The task is to find the strain along [100] under uniaxial stress at which B2SbAs (Cm) has a minimum direct gap of 0.403 eV, within 0.008 eV. The calculations use PBEsol in VASP. The available settings are limited to 0, +1, +2 and +3 %.

The search starts at 0 %. The result is 0.553 eV.

The first run used an end setting. Its result is too high. So the remaining candidates all lie on one side. The run at +1 % comes next. It yields 0.512 eV.

A linear estimate from the last two runs puts the target at about +3.7 %. The closest setting on offer is +3 %. It gives 0.397 eV.

This matches the target of 0.403 eV within the tolerance. The search stops here.